### Searching crystals that contain iron for a chosen density

The task is to find a crystal with a density of 5.3 g/cm³, within 0.3 g/cm³. There are 15 crystals that contain iron to choose from. We calculate them one by one with PBEsol in the unnamed plane-wave code. We start from the mean atomic mass, which is known for all candidates:

| candidate | mean atomic mass (u) |
|---|---|
| Mn2FeAgO6 (R3) | 37 |
| Cr2FeO4 (spinel) | 32 |
| HfFe2 (cubic Laves) | 97 |
| Ba2GaFe3O8 (P3) | 46 |
| FePdSn4 (I422) | 106 |
| HfMn3Fe3Ge6 (P2) | 73 |
| Fe3CoNiPd (Cm) | 65 |
| FeNi (Pmmn) | 57 |
| MnFe4Co3 (Im-3m) | 57 |
| InFeAsN (P3m1) | 65 |
| MnFeNiPt (R3m) | 91 |
| Fe2SeO (Cmmm) | 52 |
| Fe6Ni3Ir2Ru (Cmmm) | 83 |
| FeCoS2 (Imm2) | 45 |
| Fe2TeSe (C222) | 80 |

We choose the next candidate with a rule from earlier results. For crystals that contain iron, the density is mostly higher when the mean atomic mass is higher. We start with FeNi. The result is 8.8 g/cm³. The value is above the target. Next comes Cr2FeO4, whose mean atomic mass is lower at 32 u. The result is 5.3 g/cm³. The result is close enough to 5.3 g/cm³, and the search stops here.